### Search for a given Fermi velocity among crystals of three elements

The search looked for a Fermi velocity of 3.32 ×10⁵ m/s, within 0.20 ×10⁵ m/s, among 12 crystals of three elements. Each candidate was calculated in turn in Quantum ESPRESSO 7.5 at the PBEsol level.

Earlier calculations had given the volume per atom for each candidate, listed in the table below.

| candidate | structure | volume per atom (Å³) |
|---|---|---|
| NaTiO2 | R-3m | 10.4 |
| HgPbTe2 | R-3m | 30.0 |
| ZrHfC | R3m | 16.4 |
| TiNbC | R3m | 13.3 |
| MnFeNi2 | Pmmm | 10.9 |
| V2MnNi | P4/mmm | 11.6 |
| Zr2GaSb | Amm2 | 20.4 |
| TiTaRu2 | Heusler | 14.8 |
| TaNbSi2 | Immm | 15.4 |
| AlAuO2 | R3m | 12.5 |
| ZrTiGe2 | P-6m2 | 17.4 |
| MnAuSi | half-Heusler | 17.2 |

In earlier results for crystals of three elements, those with a larger volume per atom tended to have a higher Fermi velocity. Candidates were chosen with this in mind. For the first candidate, MnFeNi2, the result was 2.31 ×10⁵ m/s. Since the value fell short of the target, the next candidate was TiNbC, with a larger volume per atom of 13.3 Å³. Its result was 3.34 ×10⁵ m/s. As this crystal met the target of 3.32 ×10⁵ m/s, it was taken as the result of the search.